Searching crystals that contain tantalum for a given density

The task is to pick from 12 crystals that contain tantalum the one whose density comes within 0.30 g/cm³ of 10.44 g/cm³. Calculations with LDA in the unnamed plane-wave code are run for one candidate at a time. Each candidate is listed below together with its mean atomic mass, which is known beforehand.

```
candidate	mean atomic mass (u)
TaVO4 (Cmmm)	49.3
TaVSi4 (P6_222)	57.4
LaScTa2O8 (C2)	56.1
Na2TaNbO6 (P4/mmm)	41.6
Ta2Nb4C3 (Cm)	85.5
Ta4GeC3 (P-43m)	104.1
TiTaAl2 (P2/m)	70.7
Ba2TaBiO6 (I4/m)	76.1
Cs2TaNbO6 (P4/mmm)	63.6
TaN (NiAs type)	97.5
Hf2Ta3N5 (Amm2)	97.0
TiTaNbC3 (P3m1)	59.6
```

To guide the choice, we use what earlier results for crystals that contain tantalum show, namely that a higher mean atomic mass usually comes with a higher density.

The first candidate is TiTaAl2, and its density comes out as 7.29 g/cm³. We are below the target and therefore move to a higher mean atomic mass. For Hf2Ta3N5, at 97.0 u, we find 14.92 g/cm³. The straight line through the two latest results meets the target at a mean atomic mass of about 81.6 u. Among the remaining crystals Ta2Nb4C3, with 85.5 u, is closest, and its result is 10.51 g/cm³. This is the crystal we were looking for, and it took three runs to find it.